## Target mean nearest-neighbour distance for W5Si9Ge (Fmm2): search over strain along [010] under uniaxial stress

At which strain along [010] under uniaxial stress does the mean nearest-neighbour distance of W5Si9Ge (Fmm2) come to 2.5765 Å, within 0.0020 Å? Calculations with PET-MAD-S 1.6 in UPET 0.3.1 are used to answer this. Runs can be performed at -2.4, -1.6, -0.8 and 0 %, and at no other setting.

Starting at 0 %, the calculation returns 2.5962 Å.
It is known that stretching a crystal usually moves its atoms apart. As the value was too high, the search moved to -0.8 %, and the result was 2.5873 Å.
From a straight line through the two latest runs, the target lies at about -1.77 %. The nearest setting available is -1.6 %. It gives 2.5757 Å.
The result agrees with the target of 2.5765 Å within the tolerance, so no further runs were made.